**Finding the pressure that gives Cu2O (Pn-3m) a chosen mean nearest-neighbour distance**

The target is a mean nearest-neighbour distance of 1.803 Å for Cu2O (Pn-3m), within 0.002 Å, and the variable to adjust is the pressure. Each run was a calculation with PET-OMAD-S in UPET. For this part of the report, the only settings that could be modelled were 0, 3, 6 and 9 GPa.

The first run, at 3 GPa, gives 1.816 Å. It is known that pressure usually brings the atoms closer together. As the result up to this point was too high, this pointed towards 6 GPa, which gave 1.804 Å. Since this is within the tolerance, the search stopped at this point, having taken two runs.